I searched for the biaxial strain in the (0001) plane at which the band gap of GaIn3Se3S (P3m1) is 1.19 eV, give or take 0.04 eV, using LDA in SIESTA. Runs are possible at -4.5, -3, -1.5 and 0 % and at no setting in between.

Starting at -3 %, the calculation gave 0.92 eV. Too low, but with only one run I couldn't tell which way to move. A second run at -1.5 % gave 0.62 eV.

The last two runs, joined by a straight line, point to roughly -4.3 %. I used -4.5 %, the closest available, and it gave 1.19 eV. With that, the target of 1.19 eV is met within the tolerance, and the search is done.